The mean nearest-neighbour distance of NaAlSi (P4/nmm) as a function of strain along [001] under uniaxial stress

Using PBEsol in GPAW, we look for the strain along [001] under uniaxial stress at which NaAlSi (P4/nmm) reaches a mean nearest-neighbour distance of 2.7470 Å, allowing a deviation of 0.0004 Å. The calculations can only be run at the following settings: -0.75, 0, +0.75 and +1.5 %.

We start at −0.75 % and obtain 2.7371 Å.

Our current result is too low. We know from physics that stretching a crystal usually moves its atoms apart. This points to 0 % as the next setting, and the calculation gives 2.7471 Å.

This meets the target. The setting sought is 0 %, with 2.7471 Å, found after two runs.

If we interpolate between the runs, the value 2.7470 Å itself is reached at roughly −0.008 %.